**Matching a target density of states near the Fermi level within a set of crystals of space group Immm**

Search among 15 crystals of space group Immm for a density of states near the Fermi level of 0.23 states/eV per atom, within 0.02 states/eV per atom. Method: PBEsol in CP2K 2026.2, one candidate per run.

Previously calculated mean nearest-neighbour distances of the candidates are as follows.

```
candidate  mean nearest-neighbour distance (Å)
CoNi2Si6                                2.3072
Al2Cu                                   2.6854
Co2NiSi6                                2.3026
Sb4Te3S3                                2.8766
Ta2NbC3                                 2.2094
ReW3                                    2.7029
TaAl2N3O                                1.8570
Ca2MgPd2                                2.8456
HfTi2CN2                                2.1606
Sr2PdS3                                 2.5480
Sr2PdSe3                                2.6741
Ca2AgPd2                                2.7782
Y2TaAs3O                                2.4609
NiRu3                                   2.4405
Ba2PdO3                                 2.2614
```

For crystals of space group Immm, earlier results indicate that mean nearest-neighbour distances and densities of states near the Fermi level mostly rise together. Candidates are chosen accordingly. Starting with Ba2PdO3, the calculation gives 0.18 states/eV per atom. That is too low. Next comes a crystal with a larger mean nearest-neighbour distance: Co2NiSi6, at 2.3026 Å. It gives 0.23 states/eV per atom. With a target of 0.23 states/eV per atom, this crystal meets the criterion, and no further crystals are needed.